We look for the biaxial strain in the (001) plane that gives Mn3GaN (Pm-3m) a volume per atom of 10.22 Å³, within 0.02 Å³. Each run is a PBEsol calculation in VASP 6.6.1. You can run the calculation at -0.8, 0, +0.8 and +1.6 %, but at no other setting.

The first run is at 0 %. It gives 10.35 Å³. The current value is too high. Because stretching a crystal usually gives it more volume, the next setting is -0.8 %. This run gives 10.22 Å³. This lies within the tolerance. The search took two runs.